The question is at which pressure the volume per atom of ZrO2 (P2_1/c) reaches 11.60 Å³, within 0.03 Å³. Calculations with rigid-ion Morse in LAMMPS answer it. Runs are available only at 0, 3, 6 and 12 GPa.

At 12 GPa, the first run gives 11.14 Å³. The last result was too low. The next setting was chosen on the side indicated by a known effect. That effect is that pressure lowers the volume per atom. With 6 GPa, the value is 11.43 Å³. The last two runs, joined by a straight line, point to about 2.5 GPa. The next run is at 3 GPa, the nearest setting. It gives 11.60 Å³. This is within the tolerance of the target, so the search stops.